We want to find, among 13 crystals that contain copper, one whose formation energy is -0.4844 eV/atom to within 0.0800 eV/atom. Each candidate is calculated in turn with r2SCAN in VASP.

From previous calculations we already know the mean nearest-neighbour distance of each candidate. These values are listed here.

<table>
<tr><th>candidate</th><th>structure</th><th>mean nearest-neighbour distance (Å)</th></tr>
<tr><td>Hf2InCuO6</td><td>R3</td><td>2.04</td></tr>
<tr><td>AlGaCu2O4</td><td>C2/m</td><td>1.88</td></tr>
<tr><td>Zn4CuO5</td><td>I-4m2</td><td>1.97</td></tr>
<tr><td>ZnCu2GeSe2S2</td><td>C2</td><td>2.31</td></tr>
<tr><td>Al12CuIr3</td><td>Pmm2</td><td>2.49</td></tr>
<tr><td>NiCuPdSn</td><td>Pmmm</td><td>2.67</td></tr>
<tr><td>AlCu2Ag2</td><td>Immm</td><td>2.65</td></tr>
<tr><td>Cu2PbO2</td><td>I4_1/amd</td><td>1.97</td></tr>
<tr><td>Ni2CuAg</td><td>F-43m</td><td>2.53</td></tr>
<tr><td>InCuAu</td><td>P-6m2</td><td>2.64</td></tr>
<tr><td>CsCu2Br3</td><td>Cmcm</td><td>2.67</td></tr>
<tr><td>Co4CuPt3O8</td><td>R-3m</td><td>1.92</td></tr>
<tr><td>In6Ni2CuAg3Au3</td><td>R3</td><td>2.69</td></tr>
</table>

Earlier results for crystals that contain copper show that those with a larger mean nearest-neighbour distance mostly have a higher formation energy, and this guides which candidate to try next.

The first candidate is In6Ni2CuAg3Au3, and its formation energy comes out as -0.0802 eV/atom. Because the result is too high, we choose Al12CuIr3 next, whose mean nearest-neighbour distance of 2.49 Å is smaller. Its value is -0.5417 eV/atom. With this result the search is complete, as this crystal is the one we set out to find.